The pressure is varied until the density of ScAgSe2 (P-3m1) comes to 6.44 g/cm³, within 0.01 g/cm³. The runs use PET-OMAD-S in UPET. The available settings are 0, 1, 2 and 3 GPa, and no others can be run.

The first setting is 0 GPa, and it gives 6.21 g/cm³.

So far the result is too low. It is known that pressure raises the density. This points to 1 GPa as the next setting, which gives 6.29 g/cm³.

A linear estimate from the last two runs points to about 2.9 GPa. The closest setting on offer is 3 GPa. It gives 6.45 g/cm³.

That meets the target within the tolerance, so the search finishes with three runs.